Which of the 10 crystals of three elements has a minimum direct gap of 1.8 eV, within 0.1 eV, is found by calculating candidates in turn with optB88-vdW in CP2K. The geometries come from an earlier relaxation with rev-vdW-DF2.

The following table lists the mean atomic mass of the candidates, which is known beforehand.

```
candidate,structure,mean atomic mass (u)
Sn2SeS3,P3m1,68.8
ScBN2,Pmm2,20.9
Al3Ga5N8,Pmm2,33.9
W4SeS7,P3m1,86.6
MoSeS,P6_3mc,69.0
GeSb4Te7,P-3m1,121.1
AlBN2,Pmmn,16.5
Sc4GeTe7,P-3m1,95.5
GeBi4Te7,P-3m1,150.1
WMo3Te8,Pmm2,124.4
```

Earlier results for crystals of three elements show that those with a higher mean atomic mass mostly have a smaller minimum direct gap. This guides the choice of the next candidate. The first candidate is GeSb4Te7. Its minimum direct gap comes out at 0.2 eV. Too low. Next is a crystal with a lower mean atomic mass, namely Sn2SeS3 (68.8 u), which gives 1.0 eV. Linear estimate: mean atomic mass about 16.5 u. Nearest remaining candidate: AlBN2, 16.5 u. Result: 3.8 eV. Since the value exceeds the target, we move to a higher mean atomic mass and take Al3Ga5N8, whose mean atomic mass is 33.9 u. The result is 1.9 eV. This is the crystal that was looked for. The search took four runs.